Here I determine, with PBEsol calculations in VASP 6.6.1, the share of Ti replaced by Hf at which TiO2 (P4_2/mnm) has a mean nearest-neighbour distance of 2.0053 Å within 0.0070 Å. The available settings are 0, 25, 50, 75 and 100 %, and I have no runs between them.

I start at 50 %, which gives 1.9647 Å. The result lies below the target, but the direction is not yet clear from one run, so I try 0 %. That gives 1.9443 Å. The last step went the wrong way, so I go to 75 % instead, which gives 2.0079 Å. This is within the tolerance, so I stopped after three runs. By interpolation between the runs, the value would be exactly 2.0053 Å at about 73.5 %.